### Finding the biaxial strain in the (0001) plane that gives Si3SnC4 (P3m1) the wanted density

The question for Si3SnC4 (P3m1) is which biaxial strain in the (0001) plane puts its density at 4.36 g/cm³, allowing 0.02 g/cm³ either way. We find out with PBEsol calculations in the unnamed plane-wave code. Only the settings -3, -1.5, 0, +1.5 and +3 % were available for the calculations.

At 0 %, the first calculation gives 4.47 g/cm³. The value so far is too high. Since stretching a crystal usually lowers its density, the next setting should lie on the side that corrects this, so we try +3 %, which gives 4.25 g/cm³. A linear estimate from the last two runs puts the target near +1.5 %, so we run at +1.5 %, the closest setting available, and get 4.36 g/cm³. With this result inside the tolerance, we can stop the search.